Which of the crystals that contain germanium had the wanted effective hole mass

Among 10 crystals that contain germanium, one was sought with an effective hole mass of 0.128 mₑ, within 0.010 mₑ. The r2SCAN+rVV10 calculations, run in VASP, took one candidate at a time. The calculations started from structures that had already been relaxed with rVV10. Below are the candidates together with their minimum direct gap, as found in earlier calculations.

| candidate | minimum direct gap (eV) |
|---|---|
| GeSe (Pnma) | 1.2 |
| Ge2As2Te5 (P-3m1) | 0.4 |
| InGeSb3S7 (P3m1) | 0.7 |
| GeSb2Te2Se2 (R3m) | 0.5 |
| GeBiSb3S7 (P3m1) | 0.6 |
| GeBiSb3Te7 (P3m1) | 0.4 |
| GeBi3SbSe7 (P3m1) | 0.4 |
| Ge4TeSe2S (Pm) | 0.9 |
| GeBiSbTe4 (R-3m) | 0.6 |
| ScGe2SbTe5 (P3m1) | 0.4 |

Among crystals that contain germanium, a larger minimum direct gap had mostly gone together with a larger effective hole mass in earlier results. The search made use of this.

GeSb2Te2Se2 was calculated first. Its effective hole mass came to 0.239 mₑ. With the result too high, the next pick was Ge2As2Te5, whose minimum direct gap was smaller at 0.4 eV. It gave 0.124 mₑ. This was the crystal in question, since its value lay within the tolerance of the target.